## Finding the biaxial strain in the (11-20) plane at which SiC (P6_3mc) reaches a target in-plane stress

The in-plane stress of SiC (P6_3mc) depends on the biaxial strain in the (11-20) plane. Using EDIP in LAMMPS 22 Jul 2025, we search for the setting that brings it to -11.4 GPa, within 1.0 GPa. The setup permits calculations at -2.4, -1.2, +1.2 and +2.4 %, and no other values can be chosen.

Starting at -1.2 %, the value comes out as -6.0 GPa. It is known that more stretching needs more tensile stress. With the present value too high, the search therefore continues with -2.4 %, and the result is -12.0 GPa.

This agrees with the target of -11.4 GPa within the tolerance, which concludes the search after two runs. Exactly -11.4 GPa would be expected at about -2.28 %, by interpolation between the runs.